Selecting from crystals that contain tin by elastic constant C11

This entry identifies which of 12 crystals that contain tin has an elastic constant C11 of 453.39 GPa, within 20.00 GPa. It calculates the elastic constant C11 for one candidate at a time with PBEsol in VASP.

Earlier calculations provide the mean nearest-neighbour distance of every candidate. The table shows these values.

```
candidate                  mean nearest-neighbour distance (Å)
NaSnSb (P6_3mc)                                           3.01
VNi2Sn (Heusler)                                          2.58
NiAgSn2 (P-3m1)                                           2.62
TaCoSn (half-Heusler)                                     2.55
SnP (P-3m1)                                               2.42
Si5SnC6 (P31m)                                            1.91
Tl2SnF6 (Fm-3m)                                           2.23
SnO2 (I4_1/amd)                                           2.06
Cd2GeSnO6 (R3)                                            1.99
InAuSn (half-Heusler)                                     2.86
MgSnO3 (cubic perovskite)                                 2.16
Si3GeSn2N8 (R3m)                                          1.92
```

Earlier results for crystals that contain tin show that those with a larger mean nearest-neighbour distance mostly have a lower elastic constant C11. This guides the choice of candidates. Starting with Cd2GeSnO6, the search obtains 329.80 GPa. The result falls short of the target. The search moves to a smaller mean nearest-neighbour distance and takes Si5SnC6 (1.91 Å), which gives 447.94 GPa. The crystal therefore fits the target, which ends the search.